The question was at which biaxial strain in the (001) plane the density of SiSn (Cm) would reach 4.44 g/cm³, within 0.01 g/cm³. Calculations with r2SCAN in the unnamed plane-wave code were used to answer it. Only the settings -1.5, -0.75, 0, +0.75 and +1.5 % were open to calculation.

At 0 %, the first calculation yielded 4.53 g/cm³. The current result was too high. As stretching a crystal usually lowers its density, the setting was moved to +0.75 %, where the value came out at 4.49 g/cm³. The last two runs, joined by a straight line, pointed to about +1.69 %. The next run was therefore made at +1.5 %, the nearest setting available, and gave 4.44 g/cm³. This result met the target of 4.44 g/cm³ within the tolerance, which ended the search after three runs.